Which of 10 crystals that contain germanium has a minimum direct gap of 1.27 eV, within 0.05 eV, is examined here with r2SCAN in the unnamed plane-wave code, the minimum direct gap being calculated for one candidate at a time. The crystal structures had previously been relaxed with rVV10.

The following table gives the mean atomic mass of every candidate, which is known in advance.

\begin{tabular}{lr}
\hline
candidate & mean atomic mass (u) \\
\hline
Ge2BiSbTe5 (P3m1) & 123.78 \\
GeS (Pnma) & 52.34 \\
GeSnS2 (Pmn2\_1) & 63.86 \\
Ge2BrN (Pmn2\_1) & 59.79 \\
GeSe2 (I-42d) & 76.86 \\
GeSnSb4Se8 (C2/m) & 93.58 \\
GeSnSe2 (Pmn2\_1) & 87.32 \\
GeSnTe2 (Pmn2\_1) & 111.63 \\
Y2Ge2Te5 (P-3m1) & 106.79 \\
GeSnSb4Te8 (C2/m) & 121.37 \\
\hline
\end{tabular}

Among crystals that contain germanium, a higher mean atomic mass has been found in earlier results to go mostly with a smaller minimum direct gap, and the selection was guided accordingly.

The search is begun with Y2Ge2Te5, giving 1.03 eV. This result is too low, so a crystal with a lower mean atomic mass is taken next: GeSnSb4Se8, with a mean atomic mass of 93.58 u. It gives 0.16 eV. For GeSnSb4Se8, the result departs from the target rather than approaching it, which shows that the mean atomic mass does not fully determine the outcome. The search proceeds. To raise the result, a crystal with a lower mean atomic mass is selected: Ge2BrN (59.79 u). Its calculation yields 1.27 eV. The target of 1.27 eV is reached within the tolerance, and the search was completed after three runs with this crystal.